### CdIBr (single layer): finding the biaxial strain in its plane that gives the wanted mean nearest-neighbour distance

For CdIBr (single layer), which biaxial strain in its plane gives a mean nearest-neighbour distance of 2.9063 Å? A result within 0.0010 Å counts. We find out with PBE in GPAW. The calculations can be done at -0.8, 0, +0.8 and +1.6 %. No other settings are available.

The first try is at +0.8 %, and it gives 2.9140 Å. The last value was too high. Since stretching a crystal usually moves its atoms apart, the right move is toward 0 %. The result there is 2.9060 Å. That falls within the tolerance. We are done after two runs. For exactly 2.9063 Å, we would need about +0.030 %, by interpolation between the runs.